# The biaxial strain in the (110) plane at which WO3 (ReO3 type) reaches a chosen maximum zone-centre phonon frequency without LO shift

At which biaxial strain in the (110) plane does the maximum zone-centre phonon frequency without LO shift of WO3 (ReO3 type) reach 725.80 cm⁻¹, within 7.00 cm⁻¹? To answer this I ran calculations with PET-OMAD-S in UPET 0.3.1. The calculations can only be carried out at -3, -2, -1 and 0 %, so the answer is limited to these settings.

At 0 %, the first calculation gave 582.45 cm⁻¹. -1 % was tried next, because the first run, made at the end of the range of settings, gave a value that was too low and left candidates on one side only. It gave 623.59 cm⁻¹. The last two runs, joined by a straight line, suggest about -3.5 %. At -3 %, the nearest setting available, the result was 723.35 cm⁻¹. With this result the target is met within the tolerance, after three runs.

The following table summarises each run in turn, from first to last.

| strain (%) | max. phonon at Γ, no LO shift (cm⁻¹) |
|---|---|
| 0 | 582.45 |
| -1 | 623.59 |
| -3 | 723.35 |